Find one of 10 crystals of space group C2/m whose minimum direct gap is 0.5 eV, within 0.1 eV. You compute the candidates one after another using r2SCAN+D3(BJ) in the unnamed code. The following table shows, for each candidate, the volume per atom that earlier calculations report.

```
candidate   volume per atom (Å³)
YIn4N5                     12.89
SbBr3O                     25.22
SbS2                       23.21
NbBr3O                     24.69
H4C9N2O                     9.57
Ba2LaNbO6                  16.04
Hf2TiSe4S2                 23.24
GaSe                       24.71
Sb2Te3                     33.24
Lu3InN4                    13.04
```

Past results for crystals of space group C2/m guide the search. In these crystals a larger volume per atom mostly means a smaller minimum direct gap. The first candidate is GaSe, and its minimum direct gap comes out as 1.7 eV. Since the value exceeds the target, Sb2Te3 comes next, with a larger volume per atom of 33.24 Å³. It gives 0.5 eV. That matches the target of 0.5 eV, and the search ends after two runs.